# Matching a required density of states near the Fermi level among crystals that contain cobalt

Among 12 crystals that contain cobalt, one with a density of states near the Fermi level of 0.431 states/eV per atom to within 0.030 states/eV per atom is sought. Each candidate in turn is calculated with revPBE in GPAW. Before these calculations, the structures were relaxed with PBEsol. Below, each candidate is listed with its mean atomic mass, which is already known.

```
candidate    structure  mean atomic mass (u)
CoCu3       Cu3Au type                 62.39
CoSi2         fluorite                 38.37
Co2Si         P6_3/mmc                 48.65
Y2FeCo3B4         C222                 45.37
AlCo2Si2         P-3m1                 40.20
Co3Pd            P-6m2                 70.80
Fe3Co2Ni          Cmmm                 57.35
TiCoNi2Ge4          Pm                 64.34
CoNiSi4         P4/mmm                 38.33
Co2Cu3Ag            Pm                 69.40
MnCoAs4           P2/m                 68.93
CoB4              Pnnm                 20.43
```

Since earlier results for crystals that contain cobalt mostly pair a higher mean atomic mass with a higher density of states near the Fermi level, the candidates are chosen accordingly.

First, AlCo2Si2 is calculated. Its density of states near the Fermi level comes out as 0.292 states/eV per atom.

Too low a result calls for a higher mean atomic mass. The choice falls on Co2Si, whose mean atomic mass is 48.65 u, and it gives 0.853 states/eV per atom.

A straight line through the last two results suggests a mean atomic mass near 42.29 u. Y2FeCo3B4, at 45.37 u, is the nearest remaining candidate and yields 0.420 states/eV per atom.

This crystal is therefore the one sought, and the search ends.